Search among crystals of space group C2/m by minimum direct gap

Calculations with PBE+rVV10L in VASP are made, candidate by candidate, to find which of 8 crystals of space group C2/m reaches a minimum direct gap of 4.82 eV within 0.20 eV. The crystal structures had been relaxed beforehand with PBEsol. The mean atomic mass is already known for each candidate and is listed below.

```
candidate  mean atomic mass (u)
Cd2As2O7                     44
Rb2K3Cl5                     47
Mg2As2O7                     28
Sb4N3F3                      59
Si2Ge                        43
Al2O3                        20
As4N3F3                      40
CdSnO3                       56
```

For crystals of space group C2/m, earlier results indicate that the minimum direct gap is mostly smaller where the mean atomic mass is higher. Candidates are chosen accordingly. The first candidate is Cd2As2O7, with a calculated minimum direct gap of 2.20 eV. A lower mean atomic mass is sought because the last value is too low. The candidate Mg2As2O7 (28 u) is taken and gives 3.38 eV. With the result too low, Al2O3 is calculated next, as its mean atomic mass of 20 u is lower. The value obtained is 4.85 eV. This result is close enough to 4.82 eV, and the crystal is taken as the one sought. In total, three runs were made.